## Finding a set work function among films that contain palladium

Aim: find which of 11 films that contain palladium has a work function of 4.7 eV, within 0.1 eV. The work function is calculated with PBE in GPAW, one candidate at a time.

The candidates and their mean nearest-neighbour distance, as known from earlier calculations, are as follows.

```
candidate       crystal structure                     film  mean nearest-neighbour distance (Å)
SrPd2As2(100)              P4/nmm                    4.5 Å                               2.6211
Cu2PdPt(010)                 C2/m                    5.5 Å                               2.5806
Zr3Pd2Si5(010)                  –  10 Å, Pd at the surface                               2.5225
FePd(11-20)                  R-3m                    6.8 Å                               2.5829
BaPd2As2(100)              I4/mmm                    9.0 Å                               2.6685
AuPdSn8(010)                 C222                    5.9 Å                               2.7954
CoPdSeO(11-20)                R3m                    4.8 Å                               2.0179
MnAlNiPd(110)                P4mm                    4.2 Å                               2.4684
Ag2Pd(001)                   Immm                    8.6 Å                               2.8180
HfPdSi(010)                  Pnma                    5.8 Å                               2.5535
NaScPd2(110)               P4/mmm                    6.8 Å                               2.8034
```

The choice uses a trend seen before in films that contain palladium. Crystals of this kind with a larger mean nearest-neighbour distance mostly have a smaller work function.

The search starts with Zr3Pd2Si5(010). Result: 5.0 eV. Too high. So the next candidate has a larger mean nearest-neighbour distance. This is BaPd2As2(100), at 2.6685 Å. Result: 3.7 eV. A straight line through the last two results puts the target at a mean nearest-neighbour distance of about 2.5562 Å. Closest among those left is HfPdSi(010) (2.5535 Å), which gives 4.3 eV. Result: no match found. The target was 4.7 eV. The search rule and the completed runs place the expected mean nearest-neighbour distance between 2.5225 Å and 2.5535 Å. None of the remaining candidates falls in that interval. Closest value: 5.0 eV, for Zr3Pd2Si5(010).